The question here is at which pressure the density of Na4IrO4 (I4/m) reaches 5.80 g/cm³, within 0.05 g/cm³, and calculations with PET-OMAD-S in UPET are used to answer it. It should be kept in mind that the available settings are restricted to 0, 5, 10 and 15 GPa, and no calculation can be performed between or beyond them.

The first run, at 10 GPa, gives 5.58 g/cm³.

It is known that pressure raises the density. With the current value too low, this fixes the side on which the search must continue, and the run with 15 GPa returned 5.83 g/cm³.

This lies within the tolerance, and the search ends here.

An interpolation between the runs places the point of exactly 5.80 g/cm³ at about 14.40 GPa.